One candidate at a time, r2SCAN calculations in the unnamed code give the shear modulus of 9 crystals of space group P3m1, until one reaches 143 GPa within 4 GPa.

The candidates and their mean nearest-neighbour distances, as found in earlier calculations, are these:

| candidate | mean nearest-neighbour distance (Å) |
|---|---|
| TaVN | 2.0644 |
| Ta2VWC2 | 2.1237 |
| Si5Ge | 2.3619 |
| Al2CuAg | 2.6400 |
| AlGa2AsP2 | 2.3804 |
| SiSn7 | 2.7459 |
| AgPt2Ru | 2.7053 |
| AgGaS2 | 2.4441 |
| ScAl2InN4 | 1.9587 |

Previous work on crystals of space group P3m1 shows that their mean nearest-neighbour distances and shear moduli mostly move in opposite directions, which guides the selection. For AgPt2Ru, calculated first, the result is 66 GPa. The last value is too low. A smaller mean nearest-neighbour distance points to Ta2VWC2, at 2.1237 Å, which gives 140 GPa. With a value this close to the target of 143 GPa, this crystal is the answer, found after two runs.